Target: a substitution energy of 1.884 eV ± 0.100 eV, sought among 14 point defects in crystals that contain silicon. Each candidate is a separate SevenNet-0+D3(BJ) calculation in SevenNet 0.13.0. Previous calculations supply the change in volume per atom of each candidate, shown in the table that follows.

| candidate | crystal structure | defect | change in volume (%) |
|---|---|---|---|
| Si2Ge2SnC | P3m1 | Sb-doped, cell of 24 atoms | 1.71 |
| MgSiO3 | C2/m | F-doped, cell of 30 atoms | 2.28 |
| WMoSi4 | P2 | V-doped, cell of 36 atoms | -0.52 |
| ZrSiTe | P4/nmm | P-doped, cell of 48 atoms | -1.16 |
| SiSn | wurtzite | P-doped, cell of 36 atoms | 0.13 |
| Sc2Si2O7 | C2/m | Al-doped, cell of 33 atoms | 1.67 |
| Mg2Si2AsP3 | C2 | Sb-doped, cell of 32 atoms | 1.98 |
| MgZnSi2O6 | R3 | Ag-doped, cell of 40 atoms | 2.10 |
| CrSi2 | P6_422 | Sn-doped, cell of 27 atoms | 3.55 |
| Si3N4 | P6_3/m | S-doped, cell of 28 atoms | 4.54 |
| Si2GeN4 | Cc | Bi-doped, cell of 28 atoms | 4.46 |
| SiS2 | P2_1/c | Bi-doped, cell of 36 atoms | 3.58 |
| CrSiTe3 | R-3 | B-doped, cell of 30 atoms | -2.06 |
| TiSi2O6 | C2 | F-doped, cell of 36 atoms | 1.10 |

For point defects in crystals that contain silicon, earlier results link a larger change in volume per atom to a higher substitution energy in most cases, so candidates were chosen with this in mind. P-doped ZrSiTe is calculated first and gives 0.158 eV. With the result too low, the next choice is Al-doped Sc2Si2O7, which has a larger change in volume per atom (1.67 %). The calculation gives 1.790 eV. This crystal meets the target within the tolerance, and the search finished after two runs.